# Which of the crystals that contain cobalt has the wanted formation energy

Search over 10 crystals that contain cobalt for a formation energy of −0.329 eV/atom, within 0.020 eV/atom. Method: PET-OMat-S. Program: UPET. One candidate per run. The mean nearest-neighbour distance of each candidate is known from earlier calculations. The table lists them.

```
candidate	structure	mean nearest-neighbour distance (Å)
CoNi2Sn	Heusler	2.573
CoNiSiGe	Pmc2_1	2.309
Co3Ni3Ru	R3m	2.482
AlCo2Ag3	P2/m	2.594
CoNi2	C2/m	2.458
CoCu2SnS4	I-42m	2.303
Co5Os	R32	2.488
Ti2AlCo	R3m	2.586
In2Co	P4/mmm	2.683
Fe3Co8Pd	P2/m	2.476
```

Trend for crystals that contain cobalt: larger mean nearest-neighbour distance, mostly higher formation energy. Used to guide the search.

Run 1 is Ti2AlCo. Its formation energy comes out as −0.113 eV/atom. This is too high. The next candidate is CoNi2, whose mean nearest-neighbour distance is smaller, at 2.458 Å. It gives 0.004 eV/atom. CoNi2 goes against the rule of thumb. Its result is further from the target. The mean nearest-neighbour distance alone does not decide. The search continues. To bring the result down, we take a crystal with a smaller mean nearest-neighbour distance, namely CoCu2SnS4 at 2.303 Å. Its result is −0.326 eV/atom. This is the crystal searched for. The search ends.